Search among films with (110) faces for a target ionisation energy

Which of 14 films with (110) faces has an ionisation energy of 5.00 eV, within 0.10 eV? The ionisation energy is calculated with PBE in Quantum ESPRESSO, one candidate at a time. Each candidate's mean nearest-neighbour distance, known from earlier calculations, is given in the following table.

```
candidate      crystal structure                    film  mean nearest-neighbour distance (Å)
AlP(110)             zinc blende                   9.7 Å                                 2.36
SiO2(110)                    I-4                   6.3 Å                                 1.59
ZrHfO4(110)               I4_1/a                   7.2 Å                                 2.02
HgTe(110)            zinc blende                   4.7 Å                                 2.80
In2Si2O7(110)               C2/m                  15.7 Å                                 1.73
CsKSnCl6(110)              F-43m                   3.7 Å                                 2.68
PbSnS2(110)               Pmc2_1                  11.9 Å                                 2.68
GaSb(110)                      –  9 Å, Sb at the surface                                 2.68
AlSb(110)            zinc blende                  13.2 Å                                 2.68
CsTlICl(110)                P4mm                  14.1 Å                                 3.20
CsAu(110)              CsCl type                  15.5 Å                                 3.73
CaV2O6(110)                 C2/m                   6.9 Å                                 1.76
LiI(110)               rock salt                   4.3 Å                                 2.69
YScN2(110)                P4/mmm                   7.1 Å                                 2.27
```

Among films with (110) faces, a larger mean nearest-neighbour distance has mostly gone with a lower ionisation energy in earlier results. The search uses this as a guide. The search begins with SiO2(110), which gives 8.13 eV. Too high. Next comes HgTe(110), whose mean nearest-neighbour distance is larger at 2.80 Å, and it gives 5.06 eV. This is within the tolerance of the target, so this crystal is the one sought.